The aim is to find, among 13 crystals that contain lead, one whose formation energy comes to -2.259 eV/atom, within 0.090 eV/atom. I ran r2SCAN in VASP for one candidate at a time. From earlier calculations I already have the mean nearest-neighbour distance of every candidate. They are listed here:

| candidate | structure | mean nearest-neighbour distance (Å) |
|---|---|---|
| Ti4AlPbC2 | P-6m2 | 2.333 |
| Y6SnPb | P4/mmm | 3.415 |
| MnPbSbF | P4/nmm | 2.658 |
| NaLaPb2O6 | I-42m | 2.234 |
| Hg2Pb3Se5 | C2/m | 2.927 |
| Pb8Se5S3 | P2/m | 3.028 |
| LaTaPb2O6 | Fm-3m | 2.230 |
| ZnPb3SeS3 | Pm | 2.561 |
| CaTi2PbO6 | I-42m | 2.079 |
| ZnPbSe2 | R-3m | 2.799 |
| Zr10AlGaPb6 | P-31m | 2.894 |
| ZrTiPb2O6 | I4/m | 2.122 |
| Si5Sn2Pb | P-42m | 2.485 |

The choice of candidates follows earlier results for crystals that contain lead: there, those whose mean nearest-neighbour distance is larger mostly have a formation energy that is higher as well.

I calculated Si5Sn2Pb first. The result was 0.220 eV/atom. The result was above the target, so the next run was CaTi2PbO6, with its smaller mean nearest-neighbour distance of 2.079 Å. It gave -3.005 eV/atom. From a linear estimate through the last two results, the target lies near a mean nearest-neighbour distance of 2.173 Å. The closest remaining candidate is ZrTiPb2O6, at 2.122 Å. It gave -2.652 eV/atom. That is too low, so I moved to a crystal with a larger mean nearest-neighbour distance: NaLaPb2O6, at 2.234 Å. It gave -1.779 eV/atom. A straight line through the last two results puts the target at a mean nearest-neighbour distance of about 2.172 Å. Of the candidates left, LaTaPb2O6 comes nearest with 2.230 Å, and it gave -2.419 eV/atom. After five runs, I stopped the search without a match. Judging from the results so far and the rule that guided the search, the wanted crystal should have a mean nearest-neighbour distance between 2.230 Å and 2.234 Å, but none of the untried candidates lies in that range. The closest result was that of LaTaPb2O6, at -2.419 eV/atom.